I looked for a crystal among 12 crystals of space group R3m with a bulk modulus of 174.0 GPa within 3.0 GPa, calculating one candidate at a time with PET-OMat-S in UPET.

The volume per atom for each candidate, from earlier calculations:

| candidate | volume per atom (Å³) |
|---|---|
| Al3Ga2Sb3As2 | 27.529 |
| Cu3Pd3Sn2 | 15.576 |
| Ga4SbAsP2 | 23.771 |
| Al3Ga2As5 | 23.651 |
| Mg5Zn3Se7S | 25.186 |
| ZnHg3Se3S | 27.898 |
| NiSnAs2 | 23.402 |
| Si6SnC | 19.006 |
| TiTaSiC | 13.597 |
| Zn2TeS | 24.798 |
| Al2AsP | 22.163 |
| Ga5Sb2As2P | 25.663 |

Among crystals of space group R3m, a larger volume per atom has mostly gone with a lower bulk modulus in earlier results. That guided the choice here.

The first candidate is Al2AsP, with a bulk modulus of 73.8 GPa. That is too low, so the next candidate has a smaller volume per atom: TiTaSiC, at 13.597 Å³. It gives 172.9 GPa. So this crystal is the one that was wanted, and no further candidates need to be checked.